Tuning the density of Sr2RuO4 (I4/mmm) by biaxial strain in the (001) plane

Target: a density of 5.88 g/cm³ for Sr2RuO4 (I4/mmm), within 0.01 g/cm³. Variable: biaxial strain in the (001) plane. Method: MACE-MPA-0 in MACE. The set of possible settings is fixed. It consists of -2.25, -1.5, -0.75 and 0 %.

At 0 %, the first run gives 5.74 g/cm³. Because stretching a crystal usually lowers its density and the current value is too low, the next setting to try is −0.75 %. This yields 5.79 g/cm³. A straight line through the last two runs reaches the target at about −2.10 %. The nearest available setting is −2.25 %. It gives 5.89 g/cm³. This lies within the tolerance. The search ends.

The following table gives each run in the order it was made.

```json
[
  {"strain (%)": 0, "density (g/cm³)": 5.74},
  {"strain (%)": -0.75, "density (g/cm³)": 5.79},
  {"strain (%)": -2.25, "density (g/cm³)": 5.89}
]
```